This part looks for the strain along [001] under uniaxial stress that gives Si3Ge2SnN8 (Pm) a minimum direct gap of 2.76 eV, within 0.01 eV. All runs use PBE+D3(BJ) in CP2K 2026.2. The settings we can compute are limited to -2, -1, 0, +1 and +2 %.

Our first run is at 0 % and gives 2.67 eV. The result is too low, and with just one run the direction is unclear. We therefore try -2 %, which gives 2.76 eV. With that, the result is within the tolerance and the search is done.